The strain along [111] under uniaxial stress at which CaO (rock salt) reaches the wanted mean nearest-neighbour distance

I looked for the strain along [111] under uniaxial stress at which CaO (rock salt) has a mean nearest-neighbour distance of 2.413 Å, within 0.001 Å. The runs used rev-vdW-DF2 in CP2K. We can only run it at -1.6, -0.8, 0, +0.8 and +1.6 %.

At 0 %, the result was 2.410 Å. The value is too low. From physics, stretching a crystal usually moves its atoms apart. So the next run uses +0.8 %. The result is 2.414 Å. This lies within the tolerance of the target. The search took two runs. Interpolating between runs, exactly 2.413 Å would be reached at about +0.600 %.